The task is to determine the biaxial strain in the (0001) plane that brings the maximum zone-centre phonon frequency without LO shift of MgSc2C2 (P-6m2) to 580.0 cm⁻¹, allowing a deviation of 3.0 cm⁻¹. Each run is a MACE-MPA-0 calculation in MACE 0.3.16. Consider only -1, -0.5, 0, +0.5 and +1 %, since runs at any other setting are not possible here.

We begin at 0 % and obtain 564.8 cm⁻¹. The first value lies below the target. A second run at +0.5 % is needed to find the direction, and it yields 549.9 cm⁻¹. A linear estimate based on the last two runs gives about −0.51 %. At −0.5 %, the nearest available setting, the result is 580.7 cm⁻¹. This meets the target of 580.0 cm⁻¹ within the tolerance. The search ends after three runs.